A chosen transverse speed of sound sought among crystals that contain silicon

It was to be found which of 12 crystals that contain silicon reaches a transverse speed of sound of 3.75 km/s, within 0.04 km/s. For this, the candidates were calculated one at a time with Tersoff, using LAMMPS.

Listed below is the volume per atom of each candidate, taken from earlier calculations.

```
candidate,structure,volume per atom (Å³)
Si5Ge3,P-43m,20.95
SiGe,Pmm2,21.28
Si13Ge,R3m,20.21
SiGe3,P-4m2,21.94
SiGe,P3m1,21.27
Si13Ge,Cm,20.21
Si7Ge3,Imm2,20.77
Si9Ge,R3m,20.27
SiGe9,R3m,22.35
Si7Ge3,Cm,20.76
SiC3,Imm2,8.42
Si11Ge,C2,20.23
```

The candidates were chosen with the help of earlier results for crystals that contain silicon, in which a larger volume per atom mostly goes together with a lower transverse speed of sound. The first candidate taken was SiC3, and its transverse speed of sound came out as 11.77 km/s. Too high a result was obtained, and the next candidate, SiGe (Pmm2), was picked for its larger volume per atom of 21.28 Å³. Its result is 3.77 km/s. This agrees with the target of 3.75 km/s within the tolerance, and the search was concluded with this crystal. In total, two runs were made.